At which share of Ba replaced by Sr does the lattice parameter a of Ba2CaMoO6 (Fm-3m) come to 8.250 Å, within 0.007 Å? Calculations with PET-OMAD-S, run in UPET, are used to answer this. Runs are restricted to the settings 0, 25, 50, 75 and 100 %.

First, 50 % is tried, giving 8.284 Å. The value is too high, and the direction to go is not yet clear. A second run at 25 % gives 8.315 Å. A linear estimate from the last two runs puts the target near 77 %. The closest setting available is 75 %, which gives 8.248 Å. This is within the tolerance of the target, and the search ends.